Finding the wanted effective hole mass among crystals that contain sodium

The task is to find, among 9 crystals that contain sodium, one whose effective hole mass is 0.4 mₑ, within 0.1 mₑ. I calculate candidates one by one with PBEsol in CP2K. Before these calculations, PBE serves to relax the crystal structures. The table below lists the band gap of each candidate from earlier calculations.

| candidate | structure | band gap (eV) |
|---|---|---|
| NaAu7O4 | C2/m | 0.5 |
| Na2NbPS6 | R3 | 0.5 |
| NaLuTi2O6 | Amm2 | 2.4 |
| K2NaAlAsP | Ima2 | 1.1 |
| K4Na2Al2As3P | Cm | 1.0 |
| NaLiNbPS6 | R3 | 0.7 |
| K4Na2Al2AsP3 | Cm | 1.3 |
| NaS | P-62m | 0.7 |
| RbNaAu6S4 | Cm | 1.0 |

The choice follows a trend from earlier results for crystals that contain sodium: a larger band gap mostly comes with a larger effective hole mass.

1. My first calculation is for K2NaAlAsP and gives 2.2 mₑ.
2. Too high, so I move to a smaller band gap. NaAu7O4 has 0.5 eV and comes out at 0.4 mₑ.

That is within the tolerance, so this is the crystal the search was for.